Question: which of 13 crystals of space group P-43m has a shear modulus of 39.22 GPa, within 2.00 GPa? The shear modulus is calculated with PBE in VASP 6.6.1, one candidate at a time. Known formation energies of the candidates, from earlier calculations:

```json
[
  {"candidate": "SrLi3ScTe4", "formation energy (eV/atom)": -0.990},
  {"candidate": "Cs4SnS4", "formation energy (eV/atom)": -0.985},
  {"candidate": "Li3SbS4", "formation energy (eV/atom)": -0.787},
  {"candidate": "Zn3CdS4", "formation energy (eV/atom)": -0.746},
  {"candidate": "Si4Ge3C", "formation energy (eV/atom)": 0.218},
  {"candidate": "Ge7Sn", "formation energy (eV/atom)": 0.029},
  {"candidate": "Ga4P3N", "formation energy (eV/atom)": -0.283},
  {"candidate": "Rb4SnS4", "formation energy (eV/atom)": -0.947},
  {"candidate": "Si5Sn3", "formation energy (eV/atom)": 0.147},
  {"candidate": "Al4Sb3As", "formation energy (eV/atom)": -0.225},
  {"candidate": "Cd4Se3S", "formation energy (eV/atom)": -0.621},
  {"candidate": "Li4ZnCd3P4", "formation energy (eV/atom)": -0.493},
  {"candidate": "Cu4SO", "formation energy (eV/atom)": -0.263}
]
```

Guide: among crystals of space group P-43m, earlier results link a higher formation energy with a higher shear modulus in most cases.

First candidate: Zn3CdS4, with 28.08 GPa.

The value falls short of the target, so the choice moves to a higher formation energy. Li4ZnCd3P4 (-0.493 eV/atom) gives 39.04 GPa.

This crystal meets the target 39.22 GPa, and the search ends.